Among 11 tellurium-doped crystals that contain phosphorus, we look for one with a change in volume per atom of 1.80 % within 0.06 %. PET-OMAD-S calculations in UPET handle one candidate after the other. The table below shows the distance to the site's neighbours of each candidate, as found in earlier calculations.

```
candidate   crystal structure                      defect  mean distance to neighbours (Å)
Nb2AsP                   Imm2  Te-doped, cell of 36 atoms                             2.68
In4As3P                  Pmm2  Te-doped, cell of 32 atoms                             2.87
RuP3                      P-1  Te-doped, cell of 48 atoms                             2.46
Mg2Si2AsP3                 C2  Te-doped, cell of 64 atoms                             2.70
Ga2AsP                    R3m  Te-doped, cell of 28 atoms                             2.65
Al2GaAs2P                  Cm  Te-doped, cell of 36 atoms                             2.66
Na2Ge3P3                 C2/m  Te-doped, cell of 48 atoms                             2.68
MoP                   WC type  Te-doped, cell of 36 atoms                             2.59
AlInSbP                   R3m  Te-doped, cell of 28 atoms                             2.78
Al4SbAs2P               P-42m  Te-doped, cell of 32 atoms                             2.73
In2SbP                    R3m  Te-doped, cell of 28 atoms                             2.86
```

Among tellurium-doped crystals that contain phosphorus, a larger distance to the site's neighbours mostly goes with a smaller change in volume per atom, according to earlier results. The search uses this to pick candidates. The search begins with Te-doped Mg2Si2AsP3, which gives 0.74 %. The result falls short of the target. We pick Te-doped RuP3, with a smaller distance to the site's neighbours of 2.46 Å, and obtain 1.81 %. With this result inside the tolerance, the search is complete.